# Candidate search for a given band gap among crystals of space group I-4m2

The question is which of 16 crystals of space group I-4m2 reaches a band gap of 1.96 eV within 0.08 eV. Calculations with HSE06 in VASP address one candidate at a time. Structures: relaxed with r2SCAN prior to these calculations.

Candidates, with mean atomic mass as already known:

```
candidate   mean atomic mass (u)
Ga3In2P5                      59
AlGa4Sb5                      91
Ga2AgAsSe2                    80
SiGe                          50
Sc3Si2N3O4                    25
AlIn2Sb2As                    96
AlGa2Sb3                      89
Al2InSb3                      89
In5As4P                       90
Hf2TiSiO8                     47
Zn2CdSeS2                     64
Al2BAsP2                      34
MgZn4Te5                      92
Si2C3                         18
AlGa2P3                       43
AlGa2As3                      65
```

Earlier results for crystals of space group I-4m2 show that those with a higher mean atomic mass mostly have a smaller band gap. This guides the choice of candidates. AlGa2As3 is calculated first: 1.77 eV. The value is too low. Ga3In2P5, with a lower mean atomic mass of 59 u, comes next and gives 1.94 eV. This crystal satisfies the search for 1.96 eV. Total: two runs.